The share of Sn replaced by Pb required for the density of SnF3 (Fm-3m) to reach 3.6 g/cm³, within a tolerance of 0.1 g/cm³, is located by a series of PBEsol runs in GPAW 26.7.0. Runs could be performed at 0, 25, 75 and 100 % only.

The search is started at 100 %, where 4.9 g/cm³ is obtained. The value from the first run at an extreme setting was found to be too high, which left settings on one side only. 75 % was taken next and gave 4.6 g/cm³. The previous step brought the value closer to the target without reaching it. Continuing to 0 % gives 3.6 g/cm³. With this value, the target of 3.6 g/cm³ is reached within the tolerance after three runs, and the search was stopped.

The runs are summarized below in chronological order.

| share replaced (%) | density (g/cm³) |
|---|---|
| 100 | 4.9 |
| 75 | 4.6 |
| 0 | 3.6 |